## Finding the biaxial strain in the (001) plane that gives RuSi (P2_13) a set density

For RuSi (P2_13), the biaxial strain in the (001) plane that gives a density of 8.32 g/cm³, within 0.01 g/cm³, is sought with MACE-MPA-0 calculations in MACE 0.3.16. The search is limited to runs at -2.25, -1.5, -0.75 and 0 %.

The first run, at 0 %, gives 8.15 g/cm³. The current value is too low. As stretching a crystal usually lowers its density, the search steps to -0.75 % and obtains 8.21 g/cm³. A linear estimate from the last two runs puts the target near -2.12 %. The closest setting, -2.25 %, yields 8.32 g/cm³. This is within tolerance of the target, 8.32 g/cm³, and the search ends after three runs.